# Screening crystals of space group Amm2 by mean nearest-neighbour distance

The task is to find, among 9 crystals of space group Amm2, one whose mean nearest-neighbour distance is 2.69 Å within 0.02 Å. The mean nearest-neighbour distance comes from PBE calculations in CP2K, run for one candidate at a time.

Every candidate has a known mean atomic mass, shown in the following table.

```
candidate     mean atomic mass (u)
GaAl3As4                     56.29
Al2NiCu2Ag3                  70.42
Cd2TeSe                     107.85
Al3GaSb4                     79.71
ZrHf2Ti3C2N4                 55.99
LiGe2C4                      28.61
Zn2TeSe                      84.33
HfTiSi4                      56.45
Hg2TeSe                     151.94
```

For crystals of space group Amm2, earlier results link a higher mean atomic mass to a larger mean nearest-neighbour distance in most cases. This is used to pick the next candidate.

The first candidate is LiGe2C4, with a mean nearest-neighbour distance of 1.72 Å.

The result is below the target, so I moved to a crystal with a higher mean atomic mass, namely Cd2TeSe at 107.85 u. It gives 2.78 Å.

The last result lies above the target. Going to a lower mean atomic mass, the choice is Al3GaSb4 with 79.71 u, giving 2.70 Å.

That result is within the tolerance of the target, so this is the crystal the search was after.